Locating the strain along [1-100] under uniaxial stress at which LaYO3 (P3m1) attains a given mean nearest-neighbour distance

At which strain along [1-100] under uniaxial stress does the mean nearest-neighbour distance of LaYO3 (P3m1) come to 2.3387 Å, within 0.0009 Å? This was determined from MACE-MPA-0 calculations performed in MACE. Runs are available at -2.25, -1.5, -0.75 and 0 % and at no other settings.

The first run was performed at 0 % and gave 2.3431 Å. It is known that stretching a crystal usually moves its atoms apart. With the current value too high, the search moved to -1.5 %, where the result was 2.3335 Å. A linear estimate based on the last two runs places the target near -0.69 %. We therefore calculated at -0.75 %, the closest available setting, and obtained 2.3381 Å. With this value inside the tolerance, the search was concluded.

A complete record of these runs, given in the order in which they were performed, appears in the table below.

```
strain (%)  mean nearest-neighbour distance (Å)
0                                        2.3431
-1.5                                     2.3335
-0.75                                    2.3381
```